Using PBEsol in Quantum ESPRESSO, we look for the biaxial strain in the (0001) plane at which Al2O3 (R-3c) reaches a c-axis lattice thermal conductivity at 300 K of 25 W/(m K), allowing a deviation of 1 W/(m K). It is worth keeping in mind that the runs are limited to a fixed set of settings, namely 0, +0.8, +1.6 and +2.4 %.

The search begins at 0 %, where the value is 36 W/(m K). Since the first run, made at the end of the range, gave a value that was too high, every setting that could lower it lies on the same side. We take +1.6 % next and find 28 W/(m K). A linear estimate based on the last two runs places the target at roughly +2.20 %. At +2.4 %, the closest setting we can use, the result is 25 W/(m K). At +2.4 % the result is 25 W/(m K), which meets the target of 25 W/(m K) after three runs.

Each run mentioned above appears in the table that follows, in the sequence in which it was carried out.

| strain (%) | c-axis lattice thermal conductivity at 300 K (W/(m K)) |
|---|---|
| 0 | 36 |
| 1.6 | 28 |
| 2.4 | 25 |